We want to find the biaxial strain in the (0001) plane at which WMoSe4 (P-6m2) has an effective hole mass of 0.83 mₑ, allowing a tolerance of 0.01 mₑ. The calculations use PBE+D3(BJ) in GPAW. The available settings for this search are -1.6, -0.8, 0, +0.8 and +1.6 %, so the answer has to be taken from these alone.

The first run, at 0 %, gives 0.87 mₑ. That result is too high. To see which direction lowers it, a second run is made at +0.8 %, giving 0.83 mₑ. The result is close enough to the target of 0.83 mₑ, and the search stops after two runs.